For Ti3CN2 (Immm), the aim is an in-plane stress of 10.3 GPa within 1.0 GPa. The biaxial strain in the (010) plane is varied, and each setting is calculated with PBEsol in VASP. The calculations are restricted to the following settings: -2.4, -1.2, +1.2 and +2.4 %.

The initial setting is -2.4 %, and it gives -19.3 GPa. With the value too low, the choice of the next setting follows from the fact that more stretching needs more tensile stress. Accordingly, +1.2 % is tried next, and it yields 7.7 GPa. The last step went the right way but not far enough, so the next run is at +2.4 %, further on. It gives 14.2 GPa. No setting among those available is within the tolerance. The results for the neighbouring settings +1.2 % and +2.4 % enclose the target of 10.3 GPa, and the nearer one is +1.2 % with 7.7 GPa. If the result varies linearly between them, the target corresponds to about +1.7 %.